**Finding a crystal with a specified transverse speed of sound among crystals that contain cadmium**

We screen 13 crystals that contain cadmium for a transverse speed of sound of 1.89 km/s, with a tolerance of 0.04 km/s. Each calculation uses PET-OMat-S in UPET and treats a single candidate.

Known values of the mean nearest-neighbour distance, from earlier calculations, are listed for each candidate in the table.

| candidate | structure | mean nearest-neighbour distance (Å) |
|---|---|---|
| BeCd2Te2Se | I-4m2 | 2.6002 |
| TaGaCd2As4 | Pmm2 | 2.5205 |
| Cd5TeSe3S | Pm | 2.6683 |
| MgCd3 | P-6m2 | 3.0831 |
| GaInCdSiAs4 | I-4 | 2.4790 |
| CdCuS2 | P3m1 | 2.3585 |
| Mg3ZnCdTe5 | Pm | 2.7752 |
| Ca2MgCdO4 | P3m1 | 2.1820 |
| In2CdSiAs4 | I-42m | 2.5045 |
| Cd5HgTe4Se2 | P3m1 | 2.7790 |
| CdO | wurtzite | 2.2275 |
| Cd5Te2S3 | R3m | 2.6258 |
| Cd5Te2Se2S | Cm | 2.6797 |

Among crystals that contain cadmium, those with a larger mean nearest-neighbour distance mostly have a lower transverse speed of sound, according to earlier results. The search uses this trend.

We compute In2CdSiAs4 first and obtain 2.33 km/s.

The value lies above the target, so we move to a larger mean nearest-neighbour distance. Mg3ZnCdTe5 has 2.7752 Å and gives 1.75 km/s.

The last two results define a straight line. It meets the target at a mean nearest-neighbour distance of roughly 2.7099 Å. We take Cd5Te2Se2S (2.6797 Å), the nearest candidate left, and obtain 1.68 km/s.

Contrary to the trend, Cd5Te2Se2S takes us further from the target. This shows that the mean nearest-neighbour distance does not decide everything. We continue. Since the value is below the target, we try BeCd2Te2Se, with a smaller mean nearest-neighbour distance of 2.6002 Å. This gives 1.91 km/s.

The target, 1.89 km/s, is thus met by this crystal. In total the search took four runs.